The target was an in-plane stress of 2.2 GPa, within 0.5 GPa, for Be (hcp), to be reached by choosing the biaxial strain in the (10-10) plane. The calculations were done with PBE in VASP. The settings open to the runs were limited to -1.5, -0.75, +0.75 and +1.5 %.

A first run was made at −0.75 %, giving −2.6 GPa. The last value was too low. The next setting, +0.75 %, was taken from the side indicated by the fact that more stretching needs more tensile stress, and the run gave 2.4 GPa. That value was close enough to 2.2 GPa, and the search stopped there, having taken two runs. Between the runs, interpolation gave about +0.690 % as the setting for exactly 2.2 GPa.